Matching a target band gap within crystals that contain zinc

Target: a band gap of 2.7 eV, within 0.1 eV. Candidates: 10 crystals that contain zinc. I calculate them one by one with PBE0@PBE, in GPAW. Before computing the values, I relaxed the structures with PBEsol.

The table gives the known mean atomic mass of every candidate.

| candidate | structure | mean atomic mass (u) |
|---|---|---|
| Mg2ZnO3 | P-3m1 | 27.00 |
| HfZn2GeO6 | R3 | 47.79 |
| MgZnO2 | Pmm2 | 30.42 |
| ZnF2 | rutile | 34.46 |
| MgZnCdS3 | P3m1 | 49.71 |
| Zn2Cd2SeS3 | P3m1 | 66.34 |
| ZnO | wurtzite | 40.69 |
| MgZnCd2O4 | P3m1 | 47.31 |
| Zn3TeSe2 | P3m1 | 80.28 |
| MgZn6HgS8 | P3m1 | 54.60 |

Among crystals that contain zinc, a higher mean atomic mass has mostly gone with a smaller band gap in earlier results. This guides my choice.

I start with ZnF2. Its band gap comes out at 6.9 eV.

That is above the target. Next is Zn3TeSe2, with a higher mean atomic mass of 80.28 u. Result: 2.1 eV.

Too low a result was obtained, and the next candidate, Zn2Cd2SeS3, was picked for its lower mean atomic mass of 66.34 u. Its result is 2.9 eV.

I found no match. From the results so far and the rule behind the search, the crystal I want should have a mean atomic mass between 66.34 u and 80.28 u, but none of the untried candidates falls in that range. The closest was Zn2Cd2SeS3, at 2.9 eV.